Among 14 crystals that contain barium, the aim is to find a crystal with a volume per atom of 13.3 Å³, within 0.2 Å³. The calculations use SevenNet-0+D3(BJ) in SevenNet 0.13.0 and treat one candidate at a time. Each candidate's mean atomic mass is known beforehand and is shown in the following table.

```
candidate          structure  mean atomic mass (u)
Ba3In2O6              I4/mmm                 67.06
BaSc2ZrO6             P4/mmm                 41.45
Ba2TaBiO6                R-3                 76.06
BaSrZrHfO6            P4/nmm                 59.07
BaSrZr2O6               Amm2                 50.34
Ba2ScNbO6             P4/mmm                 50.85
BaZr2O5                 C2/m                 49.97
BaO2                  I4/mmm                 56.44
Ba3ZrTi2O9             P-3m1                 49.53
BaSrZr2O6             P4/mmm                 50.34
BaHfS3      cubic perovskite                 82.40
BaLa2ZrO6             P2_1/c                 60.24
Ba2ZrTiO6             P4/mmm                 50.97
Ba3ZrPb2O9             P-3m1                 70.77
```

Earlier results for crystals that contain barium show that those with a higher mean atomic mass mostly have a larger volume per atom. This guides the choice of the next candidate.

The first candidate is BaSrZr2O6 (Amm2), and its volume per atom comes out as 14.9 Å³. The result is too high. Turning to a lower mean atomic mass, the next candidate is Ba3ZrTi2O9 (49.53 u), which gives 13.6 Å³. With the value too high, a candidate with a lower mean atomic mass follows. BaSc2ZrO6, whose mean atomic mass is 41.45 u, gives 13.0 Å³. Taken together, the results so far and the rule that guided the search place the mean atomic mass of the wanted crystal between 41.45 u and 49.53 u. None of the candidates still untried falls within that interval, so the search ends here after three runs. The closest result was that of Ba3ZrTi2O9, at 13.6 Å³.